**Effect of pressure on the band gap of Al2CO (P-6m2), with a target value in view**

At which pressure does the band gap of Al2CO (P-6m2) reach 1.82 eV, within 0.01 eV? I answer this with LDA calculations in FLEUR MaX-R8.1. The crystal structures were relaxed beforehand with PBEsol. Runs are available at 0, 3, 6 and 9 GPa and at no other settings.

At 9 GPa, the result is 1.98 eV. My first run used the setting at one end of the range, and its result came out too high. That leaves only settings on one side, so I ran 6 GPa next, which gives 1.90 eV.

Fitting a straight line to the last two runs, I expect the target near 3.0 GPa. The run at 3 GPa, the nearest option, gives 1.82 eV. This meets the target within the tolerance, which ends the search after three runs.